Sought: the biaxial strain in the (0001) plane at which Li2BiSbO6 (R3) has a mean nearest-neighbour distance of 2.0478 Å, within 0.0010 Å. Calculations with PBEsol in VASP 6.6.1. Of all settings, only -1.6, -0.8, 0, +0.8 and +1.6 % can be used for runs.

At 0 %: 2.0335 Å. +0.8 % comes next, because the value is too low and stretching a crystal usually moves its atoms apart. It yields 2.0403 Å. A straight line through the last two results points to about +1.68 %. The nearest setting, +1.6 %, gives 2.0473 Å. That matches 2.0478 Å within tolerance, and the search stops here, after three runs.